Goal: find which of 15 crystals that contain fluorine has an elastic constant C33 of 155.15 GPa, within 10.00 GPa. Candidates are calculated one at a time with PET-MAD-S 1.6 in UPET. For each candidate, the volume per atom from earlier calculations is listed below.

\begin{tabular}{lrr}
\hline
candidate & structure & volume per atom (Å³) \\
\hline
SrMgF4 & R-3m & 13.01 \\
MgPb2F6 & P-3m1 & 15.08 \\
La2BrNF2 & P-6m2 & 21.03 \\
NaTlF4 & R-3m & 13.43 \\
Li4AgF5 & R-3m & 9.21 \\
SrHgF3 & R3c & 18.98 \\
BaLiGaF6 & P312 & 14.53 \\
BaAlS2F & P4/mmm & 19.03 \\
LuYSe2F2 & R-3m & 20.50 \\
Mg2MoC2F & P-6m2 & 12.01 \\
Li4NF & I4\_1/a & 9.65 \\
BaMgCl2F2 & R-3m & 22.28 \\
BaNaGaF6 & P312 & 16.07 \\
LaTeF & P4/nmm & 23.81 \\
Mg2MoN2F & P-6m2 & 11.18 \\
\hline
\end{tabular}

The choice is guided by earlier results for crystals that contain fluorine: there, a larger volume per atom mostly means a lower elastic constant C33.

The first candidate is SrHgF3, with an elastic constant C33 of 40.64 GPa.

Below target. The next candidate, BaLiGaF6, has a smaller volume per atom of 14.53 Å³ and gives 90.23 GPa.

The value falls short, so we choose a smaller volume per atom. Mg2MoC2F, with 12.01 Å³, gives 399.75 GPa.

A straight line through the last two results puts the target at a volume per atom of about 14.00 Å³. Of the remaining candidates, NaTlF4 comes nearest (13.43 Å³) and gives 75.45 GPa.

The last two results, joined by a straight line, point to a volume per atom near 13.08 Å³. Among those left, SrMgF4 at 13.01 Å³ is closest, and it gives 151.25 GPa.

This crystal fits the target within tolerance, so the search stops here.